## Which biaxial strain in the (001) plane brings Ca2ZrSnS6 (P2_1/c) to the wanted mean nearest-neighbour distance

The question was at which biaxial strain in the (001) plane the mean nearest-neighbour distance of Ca2ZrSnS6 (P2_1/c) reaches 2.591 Å, within 0.001 Å. I answered it with PBEsol calculations in VASP. The setup allows runs at -0.8, 0, +0.8 and +1.6 %, but not at any other setting.

Starting at 0 %, the calculation gave 2.586 Å. With the current value too low, and given that stretching a crystal usually moves its atoms apart, the sensible next step was +0.8 %. It produced 2.589 Å. From a linear estimate through the last two runs, the target should be at about +1.33 %. At +1.6 %, the nearest available setting, the result was 2.591 Å. This lands close enough to the target of 2.591 Å, and the search ended after three runs.

All of the runs above are collected here in the order I ran them.

| strain (%) | mean nearest-neighbour distance (Å) |
|---|---|
| 0 | 2.586 |
| 0.8 | 2.589 |
| 1.6 | 2.591 |